**Adjusting pressure to reach a set lattice parameter a for Ta (bcc)**

Question: at which pressure does the lattice parameter a of Ta (bcc) reach 3.22 Å, within 0.01 Å? Answered by calculations with PET-OMAD-S in UPET 0.3.1. Available settings for the runs: 0, 4, 8, 12 and 16 GPa. No other values can be run.

At 0 GPa the first run gives 3.28 Å.

Current value: too high. Since pressure usually shortens the lattice parameters, the next setting is 4 GPa. Result: 3.26 Å.

Straight-line estimate: 12.0 GPa. Next run at the nearest available setting, 12 GPa. Result 3.22 Å.

That meets the target 3.22 Å within tolerance. Search stopped after three runs.